Using PBEsol in GPAW 26.7.0, we look for the biaxial strain in the (0001) plane at which GaFe3 (P6_3/mmc) reaches a magnetocrystalline anisotropy energy of -0.12 meV/atom, allowing a deviation of 0.01 meV/atom. We cannot choose the setting freely, because runs are possible only at -1.5, 0, +1.5 and +3 %.

Our first run is at +3 %. It gives -0.18 meV/atom. Since the first run, made at the end of the range, gave a value that was too low, every setting that could raise it lies on the same side. We take +1.5 % next and find -0.17 meV/atom. The change was in the right direction, yet too small. Going further, to 0 %, gives -0.16 meV/atom. That step was not large enough, although the direction was correct. At -1.5 %, further along, the result is -0.12 meV/atom. This result is close enough to the target of -0.12 meV/atom, and the search stops after four runs.

The table below lists every run described above, in the order in which it was made.

| strain (%) | magnetic anisotropy, positive for an easy axis (meV/atom) |
|---|---|
| 3 | -0.18 |
| 1.5 | -0.17 |
| 0 | -0.16 |
| -1.5 | -0.12 |